Finding the biaxial strain in the (001) plane that gives ZrTiH2 (Pm) the wanted mean nearest-neighbour distance

At which biaxial strain in the (001) plane does the mean nearest-neighbour distance of ZrTiH2 (Pm) reach 1.9130 Å, within 0.0010 Å? We answer this with calculations using PET-MAD-S 1.6 in UPET 0.3.1. Only the settings -1.5, -0.75, 0, +0.75 and +1.5 % can be used for the runs, so we have to pick from this list.

Our first run is at -1.5 %. It gives 1.9056 Å. Our result is too low, so we need to move the setting. We know that stretching a crystal usually moves its atoms apart. That points us to 0 %, which gives 1.9159 Å. If we draw a straight line through the last two results, it hits the target at about -0.42 %. We run the nearest available setting, -0.75 %, and get 1.9107 Å. Between -0.75 % and 0 % there are no other settings to try, and the target of 1.9130 Å falls between their results. Neither result is within the tolerance, though. The best we have is -0.75 %, at 1.9107 Å. A straight-line estimate puts the target at about -0.42 %.